Target: density of AlBN2 (P3m1) equal to 3.28 g/cm³ (tolerance 0.01 g/cm³). Varied: share of Al replaced by Sc. Method: vdW-DF3-opt2, Quantum ESPRESSO 7.5. The permitted settings are 0, 33.3, 66.7 and 100 %. No other values can be requested.

The first run, at 100 %, gives 3.43 g/cm³. Result of the first run, at an extreme setting: too high. Settings on one side are therefore excluded, and 66.7 % is run next. It gives 3.40 g/cm³. The value moved toward the target but did not reach it, so 33.3 % is tried next. It gives 3.35 g/cm³. The change was in the right direction but short of the target. At 0 %, the result is 3.28 g/cm³. The result matches 3.28 g/cm³ within the tolerance. The search ends after four runs.